# Screening crystals that contain tin by minimum direct gap

The aim is to find, among 9 crystals that contain tin, one with a minimum direct gap of 0.613 eV, within 0.060 eV. Candidates are calculated one by one with rev-vdW-DF2 in VASP 6.6.1. Below is the mean nearest-neighbour distance for each candidate, as found in earlier calculations.

| candidate | structure | mean nearest-neighbour distance (Å) |
|---|---|---|
| ZnSnO2 | Cmc2_1 | 2.0402 |
| ZrSn2Se4S2 | P3m1 | 2.6789 |
| SiSnS2F2 | Pmn2_1 | 2.0068 |
| GeSnSe2S2 | Pm | 2.5423 |
| SrSnS3 | R3m | 2.7620 |
| CdSnO2 | P4/nmm | 2.2408 |
| GeSn3O4 | I4mm | 2.1501 |
| Sn2SbS2I3 | Cmcm | 2.9066 |
| SnBi2Sb2Te7 | P3m1 | 3.0979 |

In earlier results for crystals that contain tin, mean nearest-neighbour distance and minimum direct gap mostly move in opposite directions. A candidate with a larger mean nearest-neighbour distance is therefore expected to have a smaller minimum direct gap.

SnBi2Sb2Te7 comes first. Its minimum direct gap is 0.153 eV.

The last result is too low. A smaller mean nearest-neighbour distance points to SrSnS3 (2.7620 Å), which gives 0.573 eV.

That matches 0.613 eV within the tolerance. The search stops after two runs.